## Which shear strain between [001] and [110] gives BaTiO3 (cubic perovskite) the minimum direct gap we want

Using PBEsol0 in VASP, we look for the shear strain between [001] and [110] at which BaTiO3 (cubic perovskite) reaches a minimum direct gap of 3.792 eV, allowing 0.009 eV either way. All geometries were relaxed with PBE beforehand. Only a fixed set of settings is available for runs, namely 0, +1.12, +2.25 and +3.38 %.

Our first run is at 0 %, with a result of 3.854 eV. With the first run at one end of the range and its value too high, the remaining choices all lie on one side. Running +2.25 % gives 3.738 eV. A linear estimate from the last two runs gives about +1.2 %. The nearest setting we can use is +1.12 %, and it gives 3.797 eV. This falls inside the tolerance, so the search is finished.

Here are all the runs described above, in the order we did them:

```
strain (%),minimum direct gap (eV)
0,3.854
2.25,3.738
1.12,3.797
```